**Searching crystals that contain oxygen for a given density**

The question is which of 12 crystals that contain oxygen has a density of 6.63 g/cm³, within 0.10 g/cm³. To answer it, the density is calculated with PBEsol in Quantum ESPRESSO, one candidate after the other. Already available for all candidates is the mean atomic mass, shown in the table.

\begin{tabular}{lr}
\hline
candidate & mean atomic mass (u) \\
\hline
TiTaO4 (I4\_1md) & 48.80 \\
Mg3SeO6 (R-3) & 24.79 \\
Ti3NO3 (R-3m) & 29.37 \\
HfTiSi2O8 (Imm2) & 34.21 \\
Ca2ZrO4 (I4/mmm) & 33.63 \\
ZrVO4 (Pc) & 34.36 \\
SrZrO3 (I4/mcm) & 45.37 \\
BaCaZrHfO6 (F-43m) & 54.31 \\
BaMgTi2O6 (R3m) & 35.34 \\
Zn2GaIn3O8 (R-3m) & 48.07 \\
SrCaTi2O6 (Imm2) & 31.94 \\
MgAlGa3CdO8 (R3m) & 35.78 \\
\hline
\end{tabular}

Earlier results indicate that, for crystals that contain oxygen, the density is mostly higher where the mean atomic mass is higher. The choice of candidates follows this pattern.

1. Calculating SrZrO3 first gives a density of 5.50 g/cm³.
2. This is too low, so a crystal with a higher mean atomic mass is tried next: TiTaO4, whose mean atomic mass is 48.80 u. It gives 7.29 g/cm³.
3. Next comes Zn2GaIn3O8, whose mean atomic mass of 48.07 u is closest to the linear estimate of 47.54 u. Its result is 6.61 g/cm³.

This is the crystal that was sought, and no further candidates need to be checked.